Screening crystals of space group P2/m for a given formation energy

Here 9 crystals of space group P2/m are screened for a formation energy of -0.3997 eV/atom, within 0.0900 eV/atom. The formation energy of each candidate is computed separately with SevenNet-0 in SevenNet.

The candidates and their known mean atomic masses are listed below.

| candidate | mean atomic mass (u) |
|---|---|
| Sn6SeS5 | 79 |
| TiW3 | 150 |
| ScAlGaInN4 | 39 |
| Hf4TaNb3Re4 | 160 |
| Al3Co2CuRu2 | 58 |
| Y4N3F3 | 45 |
| Y4P3F3 | 51 |
| Y4As3F3 | 64 |
| YScO3 | 36 |

Within crystals of space group P2/m, earlier results show a trend. Those whose mean atomic mass is higher mostly have a formation energy that is higher. This trend guides which candidate is taken next.

1. The first candidate is Y4P3F3. Its formation energy comes out as -2.3819 eV/atom.
2. Since the result is too low, TiW3 is chosen next for its higher mean atomic mass of 150 u. It yields -0.2071 eV/atom.
3. Since the result is too high, Sn6SeS5 is chosen next for its lower mean atomic mass of 79 u. It yields -0.4079 eV/atom.

The result meets the target of -0.3997 eV/atom within the tolerance. This crystal is the one sought, and the search ends after three runs.